The question addressed here is at which thickness of a film with (11-20) faces the mean nearest-neighbour distance of B2PN (R3m) comes to 1.6297 Å, allowing a deviation of 0.0020 Å. Calculations with PBEsol, run in VASP, are used to answer it. Because runs are possible only at 4.3, 7.2, 10.1 and 13 Å, any setting outside this list lies beyond what the data set can address.

The initial run is made at 13 Å and gives 1.6463 Å.

The search began at one end of the settings, where the result turned out too high. Only one direction was left open after that, and the following run, at 10.1 Å, gave 1.6387 Å.

Since the last change helped but did not go far enough, the next calculation is placed at 7.2 Å, beyond the previous setting. It gives 1.6305 Å.

With this the search was complete, since the result is within the tolerance.

All of the runs discussed so far are collected in the following table, in the order in which they were made.

| thickness (Å) | mean nearest-neighbour distance (Å) |
|---|---|
| 13 | 1.6463 |
| 10.1 | 1.6387 |
| 7.2 | 1.6305 |